The task is to find, among 10 films that contain tin, a crystal whose work function is 4.395 eV within 0.020 eV. Each candidate is calculated in turn with PBEsol, using VASP 6.6.1. The following table lists the mean nearest-neighbour distance of the candidates, as found in earlier calculations.

```
candidate        crystal structure                     film  mean nearest-neighbour distance (Å)
PdSn(100)                     Pnma                    9.1 Å                                2.667
InSn(010)                     C2/m                   11.5 Å                                3.165
Sn3Pb2Sb5(100)                   –  15 Å, Pb at the surface                                3.021
Sn4As3(10-11)                 R-3m                    3.5 Å                                2.672
PtSn(11-20)              NiAs type                    8.2 Å                                2.673
HgSn3(0001)               P6_3/mmc                   11.0 Å                                3.238
AuPdSn6Bi2(001)                 P2                   11.7 Å                                2.795
NiAg2Sn(100)                P4/nmm                    8.4 Å                                2.631
IrSn(10-10)              NiAs type                   10.4 Å                                2.642
ZnSnN2(11-20)                P-6m2                    7.3 Å                                2.047
```

We are guided by earlier results for films that contain tin: within this group, a larger mean nearest-neighbour distance mostly goes with a smaller work function.

We begin with ZnSnN2(11-20), and its work function is found to be 4.501 eV.

The result is above the target. The next candidate should have a larger mean nearest-neighbour distance, and NiAg2Sn(100), at 2.631 Å, gives 4.477 eV.

That is too high, so we turn to a crystal with a larger mean nearest-neighbour distance: AuPdSn6Bi2(001), whose mean nearest-neighbour distance is 2.795 Å. It gives 4.034 eV.

From a linear estimate, a mean nearest-neighbour distance of about 2.661 Å should hit the target. Of the remaining crystals, PdSn(100) is closest at 2.667 Å, and its result is 4.402 eV.

So this is the crystal we were seeking, and no further candidates need be examined.